Among 9 crystals with the wurtzite structure, we search for one whose effective electron mass is 0.101 mₑ within 0.010 mₑ. The candidates are calculated one by one with r2SCAN, using the unnamed plane-wave code.

From earlier calculations, the minimum direct gap of each candidate is already known. The values are listed below.

```
candidate  minimum direct gap (eV)
CdTe                           1.2
BN                             9.0
SiC                            4.5
CdSe                           1.1
GaN                            2.4
AlP                            2.9
ZnS                            2.8
InP                            1.1
CdS                            1.6
```

In crystals with the wurtzite structure, as earlier results show, the effective electron mass is mostly larger when the minimum direct gap is larger. This served as our guide in the search.

First we calculate AlP and obtain 0.322 mₑ.

The result is above the target. We therefore pick CdSe, whose minimum direct gap is smaller at 1.1 eV, and obtain 0.098 mₑ.

This is the crystal we were looking for, so the search ends here.